## Matching a required mean nearest-neighbour distance within crystals of four elements

The task is to find which of 9 crystals of four elements has a mean nearest-neighbour distance of 1.846 Å, within 0.030 Å. We calculate the mean nearest-neighbour distance one candidate at a time with optB86b-vdW in VASP 6.6.1.

The mean atomic mass is known beforehand for each candidate:

```
candidate   structure  mean atomic mass (u)
TaAlCoCu         Pmm2                    83
TaWTeSe3         P3m1                   122
Mn3GaCo3Si       P4mm                    55
AlWCN            P3m1                    59
MnNiPdPt         Pmmm                   104
Ti2VCN2        I4/mmm                    31
CrFeNiCu         P4mm                    58
Ba2TiSnO6        Pmm2                    54
Li2ScRhO4       P-3m1                    28
```

Within crystals of four elements, a higher mean atomic mass mostly means a larger mean nearest-neighbour distance, as earlier results show. This trend steers the selection.

Starting with Ti2VCN2, we obtain 2.080 Å. Too high. The next choice is Li2ScRhO4, with a lower mean atomic mass of 28 u, and it returns 1.853 Å. This crystal satisfies the target of 1.846 Å within the tolerance, and the search closes after two runs.